# Searching zinc-doped crystals for a target substitution energy

Which of 9 zinc-doped crystals has a substitution energy of 0.95 eV, within 0.04 eV? You calculate the substitution energy for one candidate at a time with PBE in VASP 6.6.1.

The following table shows, for each candidate, the distance to the site's neighbours that earlier calculations report.

\begin{tabular}{lrrr}
\hline
candidate & crystal structure & defect & mean distance to neighbours (Å) \\
\hline
NaFeO2 & C2/m & Zn-doped, cell of 32 atoms & 2.21 \\
MnGaCo2 & Heusler & Zn-doped, cell of 32 atoms & 2.49 \\
Al7As4P3 & C2 & Zn-doped, cell of 28 atoms & 2.44 \\
Pd4SiGe & P-6 & Zn-doped, cell of 36 atoms & 2.65 \\
GaP & zinc blende & Zn-doped, cell of 32 atoms & 2.37 \\
NiAg & R-3m & Zn-doped, cell of 32 atoms & 2.67 \\
AlNiAg & I4mm & Zn-doped, cell of 27 atoms & 2.64 \\
MgIn3 & Cu3Au type & Zn-doped, cell of 32 atoms & 3.27 \\
AlBO3 & R-3c & Zn-doped, cell of 40 atoms & 1.80 \\
\hline
\end{tabular}

Earlier results for zinc-doped crystals show that a larger distance to the site's neighbours mostly goes with a lower substitution energy. We use this to choose the next candidate.

1. The search begins with Zn-doped AlNiAg. The calculation yields a substitution energy of 0.64 eV.
2. The result lies below the target. You move to a smaller distance to the site's neighbours and pick Zn-doped MnGaCo2 (2.49 Å), which yields 0.92 eV.

That matches the target of 0.95 eV, and the search ends after two runs.